I want the biaxial strain in the (001) plane at which HfTiO4 (P2_12_12) has a mean nearest-neighbour distance of 1.955 Å, to within 0.001 Å. To find it, I run PET-OMat-S calculations in UPET. Runs are only possible at -3, -2, -1 and 0 %.

Starting at -2 %, I get 1.953 Å. So far the value is too low. From physics, stretching a crystal usually moves its atoms apart. I therefore continue with -1 %, and the result is 1.959 Å. Between the neighbouring settings -2 % and -1 % the result passes the target of 1.955 Å, but neither comes close enough. The nearest is -2 % at 1.953 Å. Interpolating linearly, I estimate the target would be reached at about -1.7 %.